# Setting the biaxial strain in the (001) plane to obtain a target volume per atom for InP (zinc blende)

Our question concerns InP (zinc blende): what biaxial strain in the (001) plane brings its volume per atom to 26.68 Å³, give or take 0.04 Å³? To find out, we run PBE calculations in VASP. You are limited to the settings -1, 0, +1 and +2 %, and no runs can be made at values in between.

A first run at 0 % gives a value of 26.45 Å³. Since the value is too low and stretching a crystal usually gives it more volume, there is no need to test settings on the other side. The next run, at +2 %, produces 26.93 Å³. The linear estimate based on the last two runs is about +1.0 %. Since +1 % is the nearest setting we have, we run there and find 26.69 Å³. This meets the target of 26.68 Å³ within the tolerance, and the search is complete.